The maximum zone-centre phonon frequency without LO shift of ZnSe (rock salt) is to be brought to 117.4 cm⁻¹, within 3.0 cm⁻¹, by choosing the biaxial strain in the (001) plane. Each run is a PBEsol calculation in the unnamed plane-wave code. We may carry out runs at 0, +1, +2 and +3 % and at no intermediate or additional settings.

Run 1 at 0 %: 82.5 cm⁻¹. Since the first run was already at an end of the range and came out too low, all remaining settings lie on one side. +1 % is next and gives 102.8 cm⁻¹. A linear estimate from the last two runs puts the target near +1.7 %. We take the closest setting, +2 %, and obtain 119.4 cm⁻¹. That is close enough to the target, so we stop here.